The maximum zone-centre phonon frequency without LO shift of GaCuSe2 (I-42d) should come to 242.08 cm⁻¹, within 0.40 cm⁻¹. The question is which biaxial strain in the (110) plane achieves this. Runs with r2SCAN in the unnamed plane-wave code are used to find out. Only 0, +0.75, +1.5 and +2.25 % can be used. Other settings are not available for runs.

First run: at 0 %, the value is 245.06 cm⁻¹.

Run one sat at the edge of the available settings. It came out too high. The remaining candidates all lie on one side. Next is +1.5 %. Its value is 239.05 cm⁻¹.

A linear estimate from the last two runs points to about +0.74 %. The closest setting that can be used is +0.75 %. The result there is 242.03 cm⁻¹.

The target is met. The search ends here, after three runs.

This table repeats each run described above. The rows keep the original order.

| strain (%) | max. phonon at Γ, no LO shift (cm⁻¹) |
|---|---|
| 0 | 245.06 |
| 1.5 | 239.05 |
| 0.75 | 242.03 |